Screening crystals that contain germanium by formation energy

The task is to find which of 10 crystals that contain germanium has a formation energy of -2.666 eV/atom, within 0.100 eV/atom. The formation energy is calculated for one candidate at a time, with LDA in GPAW.

Each candidate already has a calculated volume per atom. The values are as follows.

| candidate | volume per atom (Å³) |
|---|---|
| LuTaSiGeO8 (I-4m2) | 11.02 |
| Zn2SiGeP4 (I-4) | 18.73 |
| Hf2GeN4 (P2_1/m) | 14.23 |
| LiInGe (half-Heusler) | 19.98 |
| CoPdSiGe (Pmn2_1) | 13.32 |
| Pt8Si5Ge3 (Pm) | 15.12 |
| Si7Ge (Amm2) | 20.04 |
| Ge5Te4S (Cm) | 24.01 |
| SiGeSn2O8 (C2/m) | 10.07 |
| SiGe2C (P-4m2) | 16.02 |

The candidates are crystals that contain germanium. For such crystals that contain germanium, earlier results link a larger volume per atom with a higher formation energy in most cases. The choice relies on this link. The opening candidate is SiGe2C, with a result of 0.517 eV/atom. Too high. The next pick is LuTaSiGeO8, whose volume per atom is smaller, at 11.02 Å³. The result is -2.993 eV/atom. Too low. The next pick is CoPdSiGe, whose volume per atom is larger, at 13.32 Å³. The result is -0.488 eV/atom. After three runs, the search stops. The wanted crystal should have a volume per atom from 11.02 Å³ to 13.32 Å³. That follows from the results and the rule used so far. No candidate left to try lies in this interval. The closest result is that of LuTaSiGeO8, with -2.993 eV/atom.